### HfPt2TeSe5 (Cm): the share of Se replaced by S required for a prescribed lattice parameter a

For HfPt2TeSe5 (Cm), we searched for the share of Se replaced by S yielding a lattice parameter a of 18.4869 Å within 0.0300 Å, with each run calculated at the PBE+D3(BJ) level in VASP 6.6.1. Runs can be carried out only at 0, 40, 60, 80 and 100 %, with no intermediate settings.

At 60 %, the initial run returns 18.3454 Å. This falls below the target, so a second run at 40 % was needed to see which way to proceed, and it gives 18.4940 Å. This value is within the tolerance, so the search ends after two runs.